At which biaxial strain in the (0001) plane does the density of YCo3B2 (P6/mmm) reach 7.08 g/cm³, within 0.01 g/cm³? This is determined by calculations with PBE in GPAW. The available settings are limited to 0, +1, +2 and +3 %.

A first run at 0 % gives 7.29 g/cm³. Because stretching a crystal usually lowers its density, and the value obtained so far is too high, the search was moved to +2 %. This run gave 7.15 g/cm³. A straight line through the last two runs reaches the target at about +3.0 %. The nearest available setting, +3 %, gives 7.08 g/cm³. This falls within the tolerance, so no further settings were tried.